Which of 12 crystals of space group P4/nmm has a Debye temperature of 331.94 K, within 10.00 K? I calculated the Debye temperature for one candidate at a time, using PET-MAD-S 1.6 in UPET 0.3.1.

For each candidate, the volume per atom is known from previous calculations:

```
candidate  volume per atom (Å³)
NaMgSb                     27.2
BaGaGeF                    22.3
YInN2                      13.7
MgAgP                      17.6
ThCu2Ge2                   17.5
ZrHfN2                     11.9
NaCdSi                     23.1
RuWN                       11.5
TaNbN                      13.0
TiNbN2                     10.2
WSiAs                      15.3
BaScGeF                    25.6
```

In earlier results for crystals of space group P4/nmm, the Debye temperature was mostly lower where the volume per atom was larger. I took this as the guide for the search.

The first candidate is TiNbN2, with a Debye temperature of 649.94 K. The value is too high, so a larger volume per atom is needed. NaCdSi, at 23.1 Å³, gives 221.52 K. The value is too low, so a smaller volume per atom is needed. MgAgP, at 17.6 Å³, gives 335.85 K. This is the crystal in question. The search is finished after three runs.